The search varies the biaxial strain in the (0001) plane until the mean nearest-neighbour distance of Cd (hcp) matches 3.0921 Å within 0.0060 Å, using PBE in VASP 6.6.1. Only the settings -2, -1, 0, +1 and +2 % are available for this search.

The search begins at 0 %, which yields 3.0354 Å. The current value is too low. It is known that stretching a crystal usually moves its atoms apart. This points the search to +2 %, and the run there gives 3.0961 Å. With this result inside the tolerance, the search concludes after two runs. Exactly 3.0921 Å would follow at about +1.87 %, by interpolation between the runs.